Wanted is the strain along [100] under uniaxial stress at which the volume per atom of Sr2Fe2S2OF2 (I4/mmm) comes to 16.42 Å³, give or take 0.01 Å³. The answer comes from calculations with PBE in VASP. The available settings are limited to -1, 0, +1 and +2 %.

At 0 %, the first calculation gives 16.48 Å³.

So far the value is too high. It is known that stretching a crystal usually gives it more volume. This points to -1 % as the next setting. The result is 16.42 Å³.

This matches the target of 16.42 Å³ within the tolerance. The search stops here.